**The pressure at which ReWSe2S2 (P-6m2) reaches the wanted volume per atom**

Our aim was to tune the pressure until the volume per atom of ReWSe2S2 (P-6m2) came within 0.080 Å³ of 17.063 Å³. All runs were done in VASP with PBE+D3(BJ). The calculations could be done at 0, 2, 4 and 6 GPa only.

The first run, at 4 GPa, gives 17.561 Å³.

So far the value is too high. We know that pressure lowers the volume per atom, so the next step was 6 GPa, which gave 17.118 Å³. That lies within the tolerance of the target, so no more runs are needed.